Which of the films with (11-20) faces meets the electron affinity requirement

We calculate the electron affinity of 11 films with (11-20) faces one by one with PBEsol in Quantum ESPRESSO until one lands within 0.06 eV of 4.50 eV.

Earlier calculations supply the band gap for every candidate. The table collects these values.

```
candidate          crystal structure    film  band gap (eV)
ZnHgSeS(11-20)                   R3m   8.1 Å            1.2
B2PN(11-20)                     P3m1   8.6 Å            0.7
MnCdTe2(11-20)                 P-3m1   4.1 Å            0.5
GaInP2(11-20)                   P3m1   6.0 Å            1.0
MgGeSe3(11-20)                   R3c  13.2 Å            0.6
Zn4TeSe2S(11-20)                P3m1   4.0 Å            2.8
Al2GaInP4(11-20)                P3m1   3.9 Å            2.0
Si3Ge2C(11-20)                  P3m1   3.6 Å            0.5
Zn4Te2SeS(11-20)                P3m1   8.2 Å            2.0
BN(11-20)                   wurtzite   5.1 Å            3.9
AlGa2InSb4(11-20)               P3m1   4.4 Å            1.3
```

For films with (11-20) faces, earlier results link a larger band gap to a smaller electron affinity in most cases, and the search follows this trend.

The first calculation, for AlGa2InSb4(11-20), returns an electron affinity of 3.83 eV. Below target. Next comes MnCdTe2(11-20), with a smaller band gap (0.5 eV), and the result is 4.65 eV. From the last two results, a linear estimate gives a band gap of about 0.6 eV. The closest candidate left is MgGeSe3(11-20) (0.6 eV), which gives 5.38 eV. MgGeSe3(11-20) breaks the rule of thumb and moves the value away from the target. Other factors besides band gap clearly matter, so the search proceeds. To bring the value down, we pick a crystal with a larger band gap, ZnHgSeS(11-20) at 1.2 eV. It gives 4.51 eV. The result lies within the tolerance, so this is the crystal we look for, found after four runs.